Sought is the biaxial strain in the (111) plane at which ZrN (rock salt) has a density of 7.31 g/cm³, within 0.01 g/cm³. Calculations with r2SCAN in the unnamed code are used. The settings available for runs are limited to -2.4, -1.6, -0.8 and 0 %.

A first run is made at -1.6 %, giving 7.38 g/cm³. It is known that stretching a crystal usually lowers its density. With the current value too high, -0.8 % was therefore chosen next, and 7.31 g/cm³ was obtained. With this, 7.31 g/cm³ is matched within the tolerance after two runs, and the search is closed.